## Screening crystals that contain antimony for a target bulk modulus

The target is a bulk modulus of 89.3 GPa, within 2.0 GPa, among 12 crystals that contain antimony. The bulk modulus is obtained for one candidate at a time from PET-OMat-S calculations in UPET 0.3.1. The mean nearest-neighbour distance of each candidate is known from earlier calculations and is listed below.

```
candidate            mean nearest-neighbour distance (Å)
In4Sb3P (P3m1)                                      2.76
TiMn2Co4Sb (P4/nmm)                                 2.56
GaB2SbAs2 (I-4m2)                                   2.24
In5Sb4P (R3m)                                       2.78
Ga5SbAs4 (Cm)                                       2.51
Y2Ni2BiSb (R3m)                                     2.75
LaSmSb2Te2 (P4mm)                                   3.19
Ga2InSb3 (I-4m2)                                    2.73
CoSnSb2 (R3m)                                       2.56
Na2Al2SiSb (P4mm)                                   2.82
Sb4Te5Se (Cm)                                       2.98
Al2In4Sb3N3 (P3m1)                                  2.34
```

Earlier results for crystals that contain antimony show that those with a larger mean nearest-neighbour distance mostly have a lower bulk modulus. This guides the choice of candidates.

1. The search begins with Al2In4Sb3N3, which gives 54.6 GPa.
2. Since the value is too low, a candidate with a smaller mean nearest-neighbour distance follows, namely GaB2SbAs2 with 2.24 Å. The calculation gives 88.0 GPa.

This crystal is the one looked for, and no further candidates need to be examined.